Finding a crystal with a target maximum zone-centre phonon frequency without LO shift among crystals that contain nitrogen

I ask which of 14 crystals that contain nitrogen has a maximum zone-centre phonon frequency without LO shift of 343.1 cm⁻¹, within 60.0 cm⁻¹, and calculate the maximum zone-centre phonon frequency without LO shift one candidate at a time with PBEsol in CP2K.

The table gives the mean nearest-neighbour distance of every candidate, as obtained in earlier calculations.

| candidate | mean nearest-neighbour distance (Å) |
|---|---|
| TiTaCN (P4/mmm) | 2.16 |
| ScInN2 (R-3m) | 2.27 |
| ZrTaCN (P4/mmm) | 2.23 |
| SrZn2N2 (P-3m1) | 2.22 |
| ZnSiN2 (P3m1) | 1.78 |
| Sc2AlN3 (Immm) | 2.13 |
| Sn3N4 (I-43d) | 2.09 |
| RbN3 (R-3m) | 1.65 |
| NbN (rock salt) | 2.19 |
| La3InN (Pm-3m) | 2.77 |
| InN (wurtzite) | 2.17 |
| TiMoN2 (Pmm2) | 2.14 |
| YGaN2 (P-4m2) | 2.07 |
| SrCN2 (R-3m) | 1.58 |

For crystals that contain nitrogen, earlier results indicate that the maximum zone-centre phonon frequency without LO shift is mostly lower where the mean nearest-neighbour distance is larger. This guides my choice.

1. I start with ScInN2, whose maximum zone-centre phonon frequency without LO shift comes out as 575.2 cm⁻¹.
2. The result exceeds the target. I therefore choose La3InN, whose mean nearest-neighbour distance is larger at 2.77 Å, and obtain 335.1 cm⁻¹.

I therefore take this crystal as the one I was looking for, since its result meets the target within the tolerance. In total I made two runs.